On the pressure required for a given density in HfTiO4 (P-4m2)

The question addressed here is what pressure gives HfTiO4 (P-4m2) a density of 7.77 g/cm³, allowing a deviation of 0.03 g/cm³. It is answered by calculations with PBE in VASP. Only the following settings can be computed: 0, 3, 6 and 12 GPa.

The first run, at 0 GPa, gives 7.51 g/cm³. The result up to this point is too low. Given that pressure raises the density, the setting 6 GPa is taken next, and it gives 7.78 g/cm³. This value meets the target within the tolerance, and the search is therefore complete. An interpolation between the runs places the exact target of 7.77 g/cm³ near 5.78 GPa.